Question: which of 11 crystals with the fcc structure has a product of resistivity and mean free path of 5.758 ×10⁻¹⁶ Ω m², within 0.200 ×10⁻¹⁶ Ω m²? The product of resistivity and mean free path is calculated for one candidate at a time, with WC in SIESTA.

Known volume per atom values for the candidates, from earlier calculations:

| candidate | volume per atom (Å³) |
|---|---|
| Pd | 14.58 |
| Pt | 15.13 |
| Al | 16.11 |
| Y | 30.66 |
| Ag | 16.87 |
| Li | 19.96 |
| Zr | 22.41 |
| Ti | 16.74 |
| La | 34.31 |
| Hf | 21.54 |
| Ca | 39.54 |

Earlier results for crystals with the fcc structure show that those with a larger volume per atom mostly have a larger product of resistivity and mean free path. This guides the choice. The first calculation, for Ca, gives 11.142 ×10⁻¹⁶ Ω m². The result is above target. Next comes Hf, whose volume per atom is smaller at 21.54 Å³, and it gives 5.804 ×10⁻¹⁶ Ω m². Close enough to 5.758 ×10⁻¹⁶ Ω m², so this crystal is the answer. Stopped after two runs.